The question was which of 11 crystals that contain germanium has a volume per atom of 23.06 Å³, to within 0.70 Å³. I calculated the volume per atom for one candidate at a time with PBE in VASP. Here are the candidates with their mean atomic mass, which we already know:

\begin{tabular}{lr}
\hline
candidate & mean atomic mass (u) \\
\hline
GeSn4Te4S (R3m) & 109 \\
Si5Ge2SnC4 (Pm) & 38 \\
LaMn6Ge4P2 (Cmcm) & 63 \\
SiGe3Sn6 (R3m) & 96 \\
Ti3CoSi3Ge (Pm) & 45 \\
Ni4SiGe8 (I4\_1/a) & 65 \\
GeO2 (Fd-3m) & 35 \\
Er9Fe10Ge10 (Immm) & 96 \\
NbGeO3 (Amm2) & 43 \\
GePb4C3 (Amm2) & 117 \\
V3Ni2Ge (Fd-3m) & 57 \\
\hline
\end{tabular}

I chose candidates with one trend in mind: in earlier results for crystals that contain germanium, those with a higher mean atomic mass tend to have a larger volume per atom.

The search began with Er9Fe10Ge10, giving 17.26 Å³.

That is too low, so the next candidate had a higher mean atomic mass: GePb4C3, at 117 u. It gave 22.68 Å³.

So this is the crystal in question, and the search ended after two runs.